The question is which biaxial strain in the (100) plane gives ZrS (P4/nmm) a volume per atom of 17.26 Å³, within a tolerance of 0.02 Å³. Each step is a calculation with PBEsol, carried out in Quantum ESPRESSO. Runs are available at -1, 0, +1 and +2 % and at no other settings.

At +1 %, the opening run comes out at 17.42 Å³. So far the result is too high. Physics offers a guide here: stretching a crystal usually gives it more volume. Following that hint, the next run uses 0 % and yields 17.27 Å³. That is within the tolerance, so the search ends there, after two runs.